## Screening crystals of three elements for a target maximum zone-centre phonon frequency without LO shift

Using PET-MAD-S 1.6 in UPET, we look for a crystal with a maximum zone-centre phonon frequency without LO shift of 799 cm⁻¹, within 20 cm⁻¹, among 14 crystals of three elements. The candidates are calculated one by one. For each candidate, the mean nearest-neighbour distance is known from earlier calculations, as shown in the table.

```
candidate  structure  mean nearest-neighbour distance (Å)
TaSi4C5          R3m                                1.909
Si2GeSn          R3m                                2.453
Ta4V3C7         R-3m                                2.154
TiAlN2         P-4m2                                1.925
Ta3VO10         Amm2                                1.818
TaVC2            P-6                                2.087
HfSnS4          Imma                                2.559
Al7InP8          R3m                                2.377
ZrTaSi2         Pmmm                                2.654
CaPbF4        P4/mmm                                2.428
HfWS5           I4mm                                2.281
In2CuAg5          Pm                                2.857
Si5Sn3Pb6        R3m                                2.661
Si3Ge9Sn4       P3m1                                2.500
```

Earlier results for crystals of three elements show that those with a larger mean nearest-neighbour distance mostly have a lower maximum zone-centre phonon frequency without LO shift. We use this to guide the choice.

Starting with Ta3VO10, we get a maximum zone-centre phonon frequency without LO shift of 1021 cm⁻¹. The result is above the target. We therefore pick a crystal with a larger mean nearest-neighbour distance, TaVC2 (2.087 Å), and get 801 cm⁻¹. We are within the tolerance now, so the search stops here with this crystal after two runs.